Tuning the mean nearest-neighbour distance of PtRu9 (P-6m2) through the pressure

Aim: find the pressure at which PtRu9 (P-6m2) has a mean nearest-neighbour distance of 2.607 Å, within 0.001 Å, using PBEsol in VASP. The only available settings are 0, 2.5, 5 and 10 GPa.

The first run, at 0 GPa, gives 2.618 Å.

Pressure usually brings the atoms closer together. With the current value too high, the next setting is 5 GPa, which yields 2.607 Å. The target, 2.607 Å, is reached within tolerance, so the search ends here after two runs.